Search over biaxial strain in the (001) plane for a wanted mean nearest-neighbour distance of Co3Ni2Si10 (Immm)

Calculations with MACE-MPA-0 in MACE were used to find the biaxial strain in the (001) plane at which Co3Ni2Si10 (Immm) has a mean nearest-neighbour distance of 2.320 Å, within 0.001 Å. No runs can be made at settings other than -2, -1, 0, +1 and +2 %.

The first run, at 0 %, gave 2.310 Å. Because the result so far was too low and stretching a crystal usually moves its atoms apart, +2 % was chosen next. It gave 2.322 Å. With the target between the results at 0 % and +2 %, the run at +1 %, lying between these, was made next and gave 2.316 Å. The target of 2.320 Å could not be met within the tolerance. It falls between the results for +1 % and +2 %, two neighbouring settings, and of these +2 % is closer, with 2.322 Å. Interpolating linearly between the two results places the target at about +1.7 %.

The runs referred to above are summarised in the following table, in the order in which they were performed.

| strain (%) | mean nearest-neighbour distance (Å) |
|---|---|
| 0 | 2.310 |
| 2 | 2.322 |
| 1 | 2.316 |